# Searching among crystals that contain bismuth for a prescribed maximum zone-centre phonon frequency without LO shift

There are 12 crystals that contain bismuth to choose from, and the aim is a maximum zone-centre phonon frequency without LO shift of 430.85 cm⁻¹, within 5.00 cm⁻¹. Each candidate's maximum zone-centre phonon frequency without LO shift is computed separately at the PET-OMat-S level in UPET 0.3.1.

For each candidate the bulk modulus has been computed before, and the results are set out here.

```
candidate   structure  bulk modulus (GPa)
YBi         rock salt                51.1
ThBi        CsCl type                74.0
GaBi3Br3        Pm-3m                35.9
Sc2TlBi3        P-6m2                33.2
TaNbBi2          Imm2               110.3
InNi2BiSb2        R3m                70.8
CoRhBiAs         P3m1               121.9
Rb2Bi3           Fmmm                17.8
InBiN2           R-3m               152.5
GaAuBi2          P3m1                37.3
MnCrBi2         P-3m1                55.9
In2Pd2Bi         P3m1                76.5
```

The choice is guided by earlier results for crystals that contain bismuth, in which the maximum zone-centre phonon frequency without LO shift is mostly higher where the bulk modulus is higher.

1. Starting with YBi, one obtains a maximum zone-centre phonon frequency without LO shift of 131.87 cm⁻¹.
2. This is too low, so a crystal with a higher bulk modulus is taken next: InBiN2, whose bulk modulus is 152.5 GPa. It gives 431.81 cm⁻¹.

The target of 430.85 cm⁻¹ is matched to within the tolerance, and the search among the crystals stops here.